### Screening crystals that contain germanium for a chosen bulk modulus

Our goal is a crystal with a bulk modulus of 197 GPa, allowing 6 GPa either way. There are 8 crystals that contain germanium to choose from, and each calculation, done with MACE-MPA-0 in MACE, covers one of them.

Here is the volume per atom of each candidate, taken from earlier calculations.

<table>
<tr><th>candidate</th><th>volume per atom (Å³)</th></tr>
<tr><td>Si6GeSn (R3m)</td><td>22.43</td></tr>
<tr><td>MnGe3Te4 (Cmmm)</td><td>26.55</td></tr>
<tr><td>SiGe2SnO8 (Imm2)</td><td>9.96</td></tr>
<tr><td>TaNb2Ge6 (C222)</td><td>16.27</td></tr>
<tr><td>HfGe2SnO8 (I-4)</td><td>10.64</td></tr>
<tr><td>YMgGe (Cmcm)</td><td>22.52</td></tr>
<tr><td>Ba4Si3GeO12 (P1)</td><td>17.06</td></tr>
<tr><td>Ge7Pb (P3m1)</td><td>25.48</td></tr>
</table>

Among crystals that contain germanium, a larger volume per atom has mostly gone with a lower bulk modulus in earlier results, which tells us where to look.

First up is SiGe2SnO8, with a result of 211 GPa.

That's above the target. Next is HfGe2SnO8, whose volume per atom is larger at 10.64 Å³, and it gives 197 GPa.

This crystal fits the target, and the search is done.